At what strain along [001] under uniaxial stress does the transverse strain of Ni8BiSbAs6 (Fmm2) come to 0.60 %, within 0.10 %? Calculations with PBE in VASP answer this. The available settings are limited to -3, -1.5, +1.5 and +3 %.

Our first try is at +1.5 %, which gives -0.53 %. Our current value is too low, and a crystal that is stretched in one direction usually shrinks across it. The search therefore moves to -3 %, which gives 1.13 %. Drawing a straight line through the last two results, we expect the target near -1.6 %. We take the closest available setting, -1.5 %, and get 0.55 %. That is within the tolerance, so the search ends here.